Problem: find the biaxial strain in the (0001) plane for which the calculated strain normal to the plane of YFe3 (R-3m) lies within 0.100 % of 1.057 %. Method: PBE, in VASP. Only the following settings are available for runs: -1.6, -0.8, +0.8 and +1.6 %.

The run at +0.8 % comes first and gives -0.504 %. Here a crystal that is stretched in a plane usually gets thinner across it. With the value so far too low, that places the next run at -1.6 %, and the result there is 1.060 %. The value falls within the tolerance, so no further runs are needed. In all, the search took two runs.